Calculations with r2SCAN in VASP 6.6.1 are used to find, among 13 crystals of space group P3m1 that contain sulfur, a crystal whose minimum direct gap equals 1.11 eV to within 0.06 eV. Only one candidate is calculated at a time. Structural relaxation was carried out with PBEsol before the calculations reported here. Known values of the mean atomic mass are collected for every candidate in the table below.

| candidate | mean atomic mass (u) |
|---|---|
| Mg6TeSeS4 | 40.05 |
| Zn2SeS | 60.45 |
| LiGaS2 | 35.20 |
| AgSbSO | 69.42 |
| HgPbSeS | 129.71 |
| MgCdTeS | 74.09 |
| Pb6TeS5 | 127.59 |
| ZnPb2SeS2 | 103.81 |
| Mg3Te2S | 60.03 |
| MgPb2SeS2 | 96.97 |
| Zn5Cd3S8 | 57.54 |
| Cd2HgSeS2 | 94.75 |
| LiAlS2 | 24.51 |

Among crystals of space group P3m1 that contain sulfur, earlier results indicate that the minimum direct gap is mostly smaller where the mean atomic mass is higher. This trend was used in selecting candidates. The search is started with LiAlS2, which gives 2.12 eV. A crystal with a higher mean atomic mass is required because the result lies above the target. MgCdTeS, with a mean atomic mass of 74.09 u, is calculated next and gives 1.14 eV. As this value lies within the tolerance of the target, the search among the crystals was concluded with this candidate.